# Selecting from crystals of three elements by minimum direct gap

The question is which of 14 crystals of three elements reaches a minimum direct gap of 3.41 eV, with a tolerance of 0.10 eV. PBEsol calculations in VASP 6.6.1 test one candidate at a time.

From earlier calculations, the formation energy of every candidate is already known.

| candidate | structure | formation energy (eV/atom) |
|---|---|---|
| ZrSn5N8 | F-43m | −0.21 |
| MgZn3O4 | Cmmm | −1.74 |
| Be3B2O6 | P4_2/mnm | −2.45 |
| TaCuO3 | Cmcm | −1.97 |
| AlGa3P4 | P-43m | −0.45 |
| Zr2HfO6 | Immm | −3.55 |
| MgGeO3 | Cm | −2.05 |
| Sr6HfO8 | Fm-3m | −3.04 |
| Li2Zn3Te4 | P-43m | −0.58 |
| GaInN2 | Pmn2_1 | −0.28 |
| ZrSiO4 | I-4m2 | −2.98 |
| Zn3BeS4 | P-43m | −0.87 |
| YBO3 | cubic perovskite | −2.47 |
| InBiS3 | P2_1/m | −0.48 |

Earlier results for crystals of three elements link formation energy and minimum direct gap: where the formation energy is higher, the minimum direct gap is mostly smaller. This rule guides the search.

Calculated first, AlGa3P4 gives a minimum direct gap of 1.52 eV.

That lies below the target. Choosing a lower formation energy leads to MgZn3O4, at −1.74 eV/atom, which gives 1.25 eV.

With MgZn3O4, the result moves away from the target despite its formation energy. The rule of thumb is only a guide, and the search continues. Since the value is too low, ZrSiO4 follows, with its lower formation energy of −2.98 eV/atom. The result is 3.48 eV.

This crystal is the one that was looked for, so the search ends here.